### A target effective hole mass among crystals that contain lithium

This search runs through 11 crystals that contain lithium one by one. It stops at an effective hole mass of 0.122 mₑ, within 0.030 mₑ. All calculations use LDA (VWN) in FLEUR. These calculations start from structures relaxed with PBEsol. The band gap of every candidate is known from earlier calculations. It is listed below.

<table>
<tr><th>candidate</th><th>structure</th><th>band gap (eV)</th></tr>
<tr><td>SrLi4Se2I2</td><td>P4/mmm</td><td>1.92</td></tr>
<tr><td>CsLiSe</td><td>P4/nmm</td><td>2.32</td></tr>
<tr><td>Li6SeS2</td><td>I4/mmm</td><td>2.95</td></tr>
<tr><td>Li2Te</td><td>antifluorite</td><td>2.35</td></tr>
<tr><td>Li3Bi</td><td>Fm-3m</td><td>0.43</td></tr>
<tr><td>LiBeP</td><td>P4/nmm</td><td>1.07</td></tr>
<tr><td>LiInC</td><td>P6_3/mmc</td><td>0.35</td></tr>
<tr><td>Li5BrCl4</td><td>I4/mmm</td><td>5.56</td></tr>
<tr><td>NaLiSe</td><td>P4/nmm</td><td>2.35</td></tr>
<tr><td>CaLiH3</td><td>cubic perovskite</td><td>0.93</td></tr>
<tr><td>BaLiAs</td><td>P-6m2</td><td>0.49</td></tr>
</table>

Earlier results for crystals that contain lithium show a trend. Those with a larger band gap mostly have a larger effective hole mass. This guides the choice.

1. The opening candidate, Li6SeS2, yields 0.689 mₑ.
2. The value lies above the target. A candidate with a smaller band gap is needed. Li3Bi, at 0.43 eV, gives 0.218 mₑ.
3. That is too high. The next candidate has a smaller band gap: LiInC, at 0.35 eV. It gives 0.110 mₑ.

This crystal fits the requirement. No further candidates are needed.